We look for a crystal among 10 crystals that contain gallium whose minimum direct gap is 0.36 eV, to within 0.03 eV. Each candidate is calculated in turn with vdW-DF, using SIESTA 5.4.2. The geometries were taken from an earlier relaxation with PBE+D3(BJ). To guide the choice, the table below gives the known mean atomic mass of every candidate.

| candidate | structure | mean atomic mass (u) |
|---|---|---|
| Ga4Se3S | P3m1 | 68.48 |
| Ga2In2Se3S | P3m1 | 79.76 |
| GaSe | R3m | 74.35 |
| Ga2SeS | P-3m1 | 62.62 |
| Ga8Se7S | Cm | 71.42 |
| GaInTe2 | P-6m2 | 109.94 |
| GaInS2 | R3m | 62.17 |
| Ga3InSe3S | P3m1 | 74.12 |
| Ga3InTe2Se2 | P3m1 | 92.14 |
| Ga4PN3 | P-6m2 | 43.99 |

Among crystals that contain gallium, a higher mean atomic mass has mostly gone together with a smaller minimum direct gap in earlier results. The search uses this as a guide.

We start with Ga2SeS, which gives 1.33 eV.

To bring the value down, we go to a higher mean atomic mass. The candidate GaInTe2, at 109.94 u, gives 0.36 eV.

Since this is within the tolerance of the target, no further crystals need to be examined.